This section looks for a crystal among 8 films with (10-10) faces whose ionisation energy is 4.6 eV, within 0.1 eV. Candidates are calculated one after another with TPSS in VASP 6.6.1. These calculations start from structures that had already been relaxed with PBEsol. From earlier calculations, the candidates have the following values of the band gap.

```
candidate	crystal structure	film	band gap (eV)
GaN(10-10)	–	8 Å, Ga at the surface	1.685
BaCl2(10-10)	P-62m	20.8 Å	4.834
BP(10-10)	wurtzite	8.3 Å	0.718
Ga2InN3(10-10)	–	8 Å, In at the surface	0.332
AlN(10-10)	wurtzite	13.5 Å	2.871
SiGe3(10-10)	P6_3mc	13.7 Å, H-capped	0.689
Mg2ZnO3(10-10)	P-3m1	10.4 Å	0.185
Pb3SeS2(10-10)	P-3m1	14.6 Å	0.803
```

Among films with (10-10) faces, a larger band gap has mostly gone with a higher ionisation energy in earlier results, and the search uses this as a guide.

For SiGe3(10-10), the first candidate, the result is 4.4 eV. That is too low, so a crystal with a larger band gap comes next: Pb3SeS2(10-10), with 0.803 eV. It gives 4.7 eV. The search ends here, since this crystal meets the target of 4.6 eV.